Out of 11 crystals with the cubic perovskite structure, one with a lattice parameter a of 5.2690 Å is wanted, within 0.0600 Å. The lattice parameter a of each candidate is calculated separately, with MACE-MPA-0+D3(BJ) in MACE.

For each candidate, the mean atomic mass is already known and is given in the following table.

| candidate | mean atomic mass (u) |
|---|---|
| MgTiO3 | 24.03 |
| CsCdCl3 | 70.33 |
| SrHfO3 | 62.82 |
| KCaF3 | 27.23 |
| CaTiO3 | 27.19 |
| CaSnO3 | 41.36 |
| CaZrO3 | 35.86 |
| BaTiO3 | 46.64 |
| CsSrCl3 | 65.38 |
| GaBiO3 | 65.34 |
| SrTiO3 | 36.70 |

Since earlier results for crystals with the cubic perovskite structure mostly pair a higher mean atomic mass with a larger lattice parameter a, the mean atomic mass of each candidate serves as a guide to its lattice parameter a.

1. Starting with BaTiO3, the calculated lattice parameter a is 4.0063 Å.
2. That is too low. A candidate with a higher mean atomic mass is needed, so CsCdCl3 (70.33 u) comes next and gives 5.2692 Å.

That value is close enough to 5.2690 Å, so this crystal is the one sought, found after two runs.